Calculations with PET-OMat-S in UPET 0.3.1 are used to establish the strain along [100] under uniaxial stress that gives Fe3CoNi4Pt4 (Pmm2) a volume per atom of 12.78 Å³, to within 0.01 Å³. The available settings are restricted to -1, 0, +1 and +2 %.

Starting at 0 %, the calculation yields 12.83 Å³. The current value being too high, the next setting is taken on the side indicated by the fact that stretching a crystal usually gives it more volume. At -1 %, 12.79 Å³ is found. Agreement with the target within the tolerance is reached, and the search is closed, two runs having been made.